Search over share of Re replaced by Os for Re (hcp): the mean nearest-neighbour distance should come to 2.7207 Å within 0.0030 Å. Calculations: PET-OMAD-S, UPET 0.3.1. Calculations can be done at 0, 12.5, 50, 87.5 and 100 % only.

First run at 50 %: 2.6927 Å. Below target. To find the direction, a second run at 87.5 %: 2.6717 Å.

Wrong direction. Next run on the other side, at 0 %: 2.7307 Å. On a straight line through the last two runs, the target falls at about 15 %. The run at 12.5 %, closest to that, gives 2.7195 Å. This meets the target within the tolerance, and no further runs are needed.